Among 14 crystals that contain bromine, one with a minimum direct gap of 3.8 eV, within 0.2 eV, was sought. Each candidate was calculated in turn with PBE+D3(BJ) in CP2K 2026.2. The formation energy of each candidate was known from earlier calculations and is listed below.

| candidate | structure | formation energy (eV/atom) |
|---|---|---|
| RbPbIBr2 | P4/mmm | -1.3565 |
| Mg4GeBr4 | P-43m | -0.8116 |
| K6IBrO2 | P4/mmm | -1.4607 |
| RbSrIBr2 | P4/mmm | -2.0537 |
| RbSnIBr2 | P4/mmm | -1.3080 |
| RbGeIBr2 | P4/mmm | -1.2318 |
| AlCuBr2Cl2 | Cm | -1.0516 |
| Sr2BrN | R-3m | -1.4863 |
| Li6BrClO2 | P4/mmm | -1.9391 |
| RbAgBr2 | P-3m1 | -1.1681 |
| LiAlBr2Cl2 | Cm | -1.6204 |
| AlAgBr2Cl2 | Cm | -1.1263 |
| KNa2SbBr6 | P4/m | -1.2837 |
| CsRbBr2 | P4/mmm | -1.9666 |

For crystals that contain bromine, earlier results indicated that the minimum direct gap is mostly smaller where the formation energy is higher. This was used to pick candidates. First, RbSnIBr2 was calculated, giving 0.2 eV. To raise the value, a lower formation energy was needed. RbSrIBr2, with a formation energy of -2.0537 eV/atom, came next and gave 3.9 eV. With this, the crystal matching 3.8 eV had been found, after two runs.